# Finding the biaxial strain in the (0001) plane at which Si3N4 (P6_3/m) reaches a chosen density

Using VASP 6.6.1 and PBEsol, we look for the biaxial strain in the (0001) plane at which the calculated density of Si3N4 (P6_3/m) equals 3.06 g/cm³, allowing a deviation of 0.01 g/cm³. Keep in mind that runs are available only at -2.4, -1.2, 0, +1.2 and +2.4 %, so the answer has to be one of these values.

At 0 %, where we start, the calculation gives 3.18 g/cm³.

Our current result is too high, and we know that stretching a crystal usually lowers its density. This tells us which side of the range to search, and the next run, with +1.2 %, gives 3.12 g/cm³.

If we draw a straight line through the two most recent results, it meets the target near +2.4 %. We therefore run at +2.4 %, the closest setting we can use, and get 3.06 g/cm³.

This result is within the tolerance, which completes the search.